## The mean nearest-neighbour distance of CdCl2 (R-3m) as a function of pressure

At which pressure does the mean nearest-neighbour distance of CdCl2 (R-3m) reach 2.62 Å, within 0.01 Å? This is answered by calculations with PBE+D3(BJ) in Quantum ESPRESSO. Calculations are available only at the following settings: 0, 1.5, 3 and 6 GPa.

Starting at 6 GPa, the calculation gives 2.59 Å.

The current value is too low, and pressure usually brings the atoms closer together. Accordingly, 1.5 GPa is chosen next. It gives 2.64 Å.

A straight line through the last two points puts the target near 3.3 GPa. We run at 3 GPa, the nearest available setting, and obtain 2.62 Å.

Since this value is within the tolerance, no further run is needed. In total, the search took three runs.